At what share of Mg replaced by Zn does Mg4SiSnO8 (F-43m) reach a transverse speed of sound of 3.889 km/s, within 0.050 km/s? To find out, I run calculations with PBEsol in the unnamed code. For reference, the settings that can be run are 25, 50, 75 and 100 %. Values in between cannot be computed directly.

Starting at 100 %, the calculation gives 2.811 km/s.

The value from the first run, taken at an end of the range, was too low. The settings left to try all lie on the same side of it. Of these, 50 % is next, with a result of 3.481 km/s.

A linear estimate from the last two points puts the target near 20 %. I run at 25 %, the closest setting, and get 3.888 km/s.

That is close enough to the target of 3.889 km/s, and the search stops after three runs.